BaTe (rock salt): setting the band gap by changing the share of Ba replaced by Sr

At which share of Ba replaced by Sr does the band gap of BaTe (rock salt) reach 1.423 eV, within 0.010 eV? Calculations with LDA in GPAW answer this. Only the values 0, 25, 50, 75 and 100 % can be sampled in the calculations.

A first run at 0 % yields 1.302 eV.

Run one used the outermost setting, and the value came out too low. The remaining settings are all on one side. The search moved to 50 %. This run gave 1.344 eV.

The step went the right way. Going further, to 100 %, gives 1.459 eV.

A straight line through the last two runs reaches the target at about 84 %. The nearest available setting is 75 %, which gives 1.391 eV.

The results for 75 % and 100 % lie on either side of the target of 1.423 eV. These settings are neighbours. Neither is within the tolerance, so no setting fits. The nearest result is 1.391 eV, from 75 %. Between the two, a straight line reaches the target at about 87 %.